### Locating the biaxial strain in the (0001) plane at which MgGeN2 (R3m) attains a target elastic constant C13

This search seeks the biaxial strain in the (0001) plane for which MgGeN2 (R3m) has an elastic constant C13 of 49.69 GPa, with a tolerance of 1.00 GPa. Each run is a PBEsol calculation performed in Quantum ESPRESSO. Calculations are available only at the following settings: -2.4, -1.2, 0, +1.2 and +2.4 %.

At 0 %, the initial calculation yields 59.33 GPa.

The result lies above the target. To establish which way to proceed, the calculation is repeated at +2.4 %, with the result 50.19 GPa. With this result inside the tolerance, the search is complete after two runs.